# Reaching a target density in ZrTiSi2Ge2 (P2) by varying the biaxial strain in the (001) plane

Goal: a density of 5.920 g/cm³ for ZrTiSi2Ge2 (P2), within 0.009 g/cm³, by choosing the biaxial strain in the (001) plane. Method: r2SCAN, run in VASP. Runs are available only at -1, -0.5, 0, +0.5 and +1 %.

The starting point is +1 %. There the value is 5.728 g/cm³. So far the value is too low. We know that stretching a crystal usually lowers its density. The search therefore moves to +0.5 %. The result is 5.774 g/cm³. A straight line through the last two runs reaches the target at about -1.09 %. The nearest available setting is -1 %. It gives 5.916 g/cm³. The target was 5.920 g/cm³. This result lies within the tolerance, so we stop after three runs.